Biaxial strain in the (110) plane and the density of ZrN (rock salt)

The aim was to find the biaxial strain in the (110) plane at which the density of ZrN (rock salt) reached 7.120 g/cm³, within 0.020 g/cm³. Each run was an r2SCAN calculation in the unnamed plane-wave code. The calculations could be set up only at the following settings: 0, +1.5, +3 and +4.5 %.

The search began at 0 %, which gave 7.247 g/cm³.

The last value was too high. The next setting, +1.5 %, was taken from the side indicated by the fact that stretching a crystal usually lowers its density, and the run gave 7.106 g/cm³. The result matched the target of 7.120 g/cm³ within the tolerance, and no further runs were made.